This search covers 10 films that contain zinc and targets an ionisation energy of 5.417 eV within 0.100 eV. The ionisation energy is calculated for each candidate in turn, with PBE in GPAW 26.7.0.

For each candidate, the band gap is already known from earlier calculations:

```
candidate        crystal structure    film  band gap (eV)
ZnHgSe2(11-20)                P3m1   8.5 Å          1.223
ZnCdHg2S4(010)                  Cm   8.2 Å          1.254
ZnSnO3(001)                   C2/m  15.3 Å          1.635
MgZnO2(100)                 Pmn2_1   6.6 Å          2.207
ZnSiN2(11-20)                 P3m1   6.1 Å          1.288
ZnP2O6(001)                   C2/c   7.1 Å          1.968
ZnGeSeC(11-20)                 R3m   3.5 Å          1.577
ZnCdHgTe3(010)                Imm2   6.9 Å          1.175
Mg3Zn3Se5S(010)                 Cm  12.3 Å          2.120
ZnF2(110)                   rutile  13.6 Å          3.037
```

Earlier results for films that contain zinc show that those with a larger band gap mostly have a higher ionisation energy, which guides our choice among them.

1. Starting with ZnCdHgTe3(010), we obtain an ionisation energy of 5.113 eV.
2. The result is below the target. Next is ZnSiN2(11-20), with a larger band gap of 1.288 eV, giving 5.382 eV.

This is the crystal we were after, which completes the search.